### Finding the share of Si replaced by Ge that gives SiC (wurtzite) a chosen electronic permittivity

Here we look for the share of Si replaced by Ge at which the electronic permittivity of SiC (wurtzite) equals 7.880, within 0.040, based on PBEsol calculations in Quantum ESPRESSO. Runs are available only at the following settings: 0, 16.7, 50, 83.3 and 100 %.

Starting at 16.7 %, the calculation gives 7.289. Too low so far. To find out which way to move, a second run is done at 83.3 %, with a result of 7.875. That is within the tolerance, so the search ends here.